The shear strain between [0001] and [1-100] at which the minimum direct gap of GaN (wurtzite) reaches 1.98 eV, within 0.01 eV, is sought by calculations with LDA in GPAW. No settings other than 0, +1.5, +3 and +4.5 % were considered in the runs.

Starting at 0 %, a value of 2.01 eV is obtained. The first run was made at the extreme setting and gave a value that is too high, so only settings on one side remain. The next run, at +3 %, gives 1.93 eV. A linear estimate from the last two runs places the target at about +1.1 %, so the nearest available setting, +1.5 %, is used. It gives 1.98 eV. The target is thus met within the tolerance after three runs.